For VCu3Se4 (P-43m), the share of Se replaced by S is varied until the lattice parameter a equals 5.45 Å within 0.01 Å. Each run uses PBEsol in Quantum ESPRESSO 7.5. The available settings are restricted to 0, 25, 50, 75 and 100 %.

A first calculation at 100 % gives 5.31 Å. Because the starting setting lies at the edge of the range and its result is too low, the remaining settings all lie on one side. Of these, 75 % is run next and yields 5.36 Å. By a linear estimate through the last two points, the target lies at about 30 %. The next run uses 25 % and yields 5.45 Å. With this result inside the tolerance of the target, the search is complete.